At which thickness of a film with (110) faces does the minimum direct gap of RbBr (CsCl type) reach 3.701 eV, within 0.002 eV? This is answered with PBEsol calculations in Quantum ESPRESSO. The accessible settings are limited to 8.6, 11.5, 14.4 and 17.3 Å, and no intermediate values can be run.

A first run at 14.4 Å yields 3.704 eV.

To find the direction, a second run is made at 11.5 Å, because the first value is too high. The result is 3.700 eV. This meets the target of 3.701 eV within the tolerance, and no further runs are needed after two runs.